The question here is simple: which biaxial strain in the (100) plane gives Ti2SeS (Imm2) a volume per atom of 16.39 Å³, to within 0.03 Å³? We answer it step by step with PBE calculations in the unnamed code. You cannot pick any setting you like, though. A run can be carried out at -1.5, -0.75, 0, +0.75 and +1.5 % only.

Our first calculation is at -0.75 %. The result is 15.93 Å³. With the value currently too low, we can use the fact that stretching a crystal usually gives it more volume. This points us to 0 %, which gives 16.07 Å³. Using a linear estimate based on the last two runs, the target should lie at about +1.71 %. We try +1.5 %, the nearest available setting, which gives 16.38 Å³. This lies within the tolerance, so the search is finished after three runs.